This search covers 15 crystals that contain indium. The target is a density of states near the Fermi level of 0.147 states/eV per atom, within 0.020 states/eV per atom, calculated with r2SCAN+rVV10 in VASP 6.6.1 for one candidate at a time.

The table below lists the mean nearest-neighbour distance for each candidate, taken from earlier calculations.

| candidate | mean nearest-neighbour distance (Å) |
|---|---|
| Ga2In2SbN3 (P3m1) | 2.115 |
| InAu (P4/mmm) | 2.902 |
| GaInO2 (P4mm) | 2.022 |
| Ga3In2As4N (R3m) | 2.361 |
| InCu3 (Cu3Au type) | 2.685 |
| InNiAu2 (P4/mmm) | 2.843 |
| In2B3PN4 (R3m) | 1.757 |
| InBSbAs (R3m) | 2.284 |
| InCuAgPd (F-43m) | 2.742 |
| Ga3InAsN3 (P3m1) | 2.041 |
| In2PN (P-3m1) | 2.490 |
| InAg (WC type) | 2.950 |
| LiInSn (half-Heusler) | 2.798 |
| TaInS2 (P-6m2) | 2.549 |
| InAuPdSn (F-43m) | 2.950 |

Among crystals that contain indium, a larger mean nearest-neighbour distance has in earlier results mostly gone with a higher density of states near the Fermi level. The search makes use of this.

The first candidate is Ga3InAsN3, whose density of states near the Fermi level comes out as 0.071 states/eV per atom. This is too low, so a crystal with a larger mean nearest-neighbour distance is taken next: InBSbAs, whose mean nearest-neighbour distance is 2.284 Å. It gives 0.337 states/eV per atom. A straight line through the last two results puts the target at a mean nearest-neighbour distance of about 2.110 Å. Of the candidates left, Ga2In2SbN3 comes nearest (2.115 Å), and it gives 0.142 states/eV per atom. This matches the target of 0.147 states/eV per atom within the tolerance, so the search is complete.